Which strain along [001] under uniaxial stress gives InCuAgSn (Pm) a volume per atom of 19.39 Å³ within 0.01 Å³? Calculations with PBEsol in VASP answer this. Calculations are available only at -3, -2, -1 and 0 %.

A first calculation at 0 % returns 19.54 Å³. Because stretching a crystal usually gives it more volume, a value that is too high points to -1 % as the next setting. That run gives 19.48 Å³. The change was in the right direction but too small, so the next run is at -2 %. It gives 19.43 Å³. A straight line through the two latest results crosses the target at roughly -2.8 %. With -3 % as the nearest available setting, the run gives 19.39 Å³. This is within the tolerance, so the search ends after four runs.

The runs, in the order in which they were made:

\begin{tabular}{lr}
\hline
strain (\%) & volume per atom (Å³) \\
\hline
0 & 19.54 \\
-1 & 19.48 \\
-2 & 19.43 \\
-3 & 19.39 \\
\hline
\end{tabular}